Our task is to locate the pressure that brings the shortest interatomic distance of PbO (P4/nmm) to 2.315 Å, within 0.002 Å, by means of PBEsol calculations in the unnamed code. Only the settings -2, -1, 0, 0.3, 0.7, 1.5, 3, 5, 7.5 and 10 GPa may be used for runs. Intermediate values are not accessible.

The first run, at 1.5 GPa, gives 2.303 Å. As the value found so far is too low and pressure usually brings the atoms closer together, the search continues with -2 GPa. The result at this setting is 2.320 Å. A straight line through the last two runs reaches the target at about -0.97 GPa. The nearest available setting is -1 GPa, which gives 2.314 Å. The target of 2.315 Å is reached at -1 GPa, where the value is 2.314 Å. The search took three runs in total.